Using PBEsol in the unnamed code, we looked for the pressure at which the lattice parameter c of TiAlMoC (P-3m1) comes to 13.4492 Å, allowing a deviation of 0.0060 Å. Calculations are available only at 0, 2, 4 and 6 GPa, so the answer is limited to these settings.

We started at 4 GPa, which gives 13.3616 Å. It is known that pressure usually shortens the lattice parameters. As the value so far is too low, the search turned to 2 GPa, where the result was 13.4023 Å. From a straight line through the two latest points, the target should lie at about -0.3 GPa. The closest setting, 0 GPa, gives 13.4465 Å. That is close enough to the target, 13.4492 Å, and the search stops here after three runs.